The band gap of Se (P3_121) is to be brought to 1.15 eV, within 0.02 eV, by choosing the biaxial strain in the (0001) plane. Each run is an HSE06@PBE calculation in GPAW. All structures were first relaxed using PBE+D3(BJ). The available settings are 0, +1.5, +3 and +4.5 %. Runs cannot be performed anywhere else.

The first run, at 0 %, gives 1.01 eV. Since the first run was already at an end of the range and came out too low, all remaining settings lie on one side. +3 % is next and gives 1.31 eV.

A straight line through the last two runs reaches the target at about +1.4 %. The nearest available setting is +1.5 %, which gives 1.16 eV. The result agrees with the target of 1.15 eV within the tolerance, so no further runs are needed.